The question is at which biaxial strain in the plane normal to [001] the pressure of PbO2 (rutile) reaches −1.1 GPa, within 0.1 GPa. We answer it with PBEsol calculations in the unnamed plane-wave code. Any run has to use one of +0.6, +1.2, +1.8, +2.4 and +3 %. Settings in between are not available.

At +1.8 % the result is −1.7 GPa. So far the result is too low. The physics helps here: stretching a crystal lowers the pressure in it. Following that, we run +1.2 % and obtain −1.2 GPa. That lands within the tolerance around the target −1.1 GPa, and we stop.